We search 11 crystals of two elements for a mean nearest-neighbour distance of 2.773 Å within 0.030 Å. The mean nearest-neighbour distance of each candidate is calculated separately with BEEF-vdW in VASP.

The candidates and their known mean atomic masses are listed below.

```
candidate     structure  mean atomic mass (u)
Ta2Ru            I4/mmm                 154.3
BiO2           I4_1/amd                  80.3
Zn2Si      antifluorite                  52.9
InP         zinc blende                  72.9
In2Rh            P4/mmm                 110.8
CO2                Pnma                  14.7
CrN           rock salt                  33.0
TiCu3        Cu3Au type                  59.6
BeTe        zinc blende                  68.3
ZnTe             P6_422                  96.5
Ni4Mo              I4/m                  66.1
```

The choice of candidates is guided by earlier results for crystals of two elements. In these, the mean nearest-neighbour distance is mostly larger when the mean atomic mass is higher.

Candidate 1 is ZnTe. Its mean nearest-neighbour distance is 2.741 Å.

The result is below the target. A higher mean atomic mass is chosen next: In2Rh, with 110.8 u, which gives 2.794 Å.

This crystal meets the target within the tolerance. The search is complete.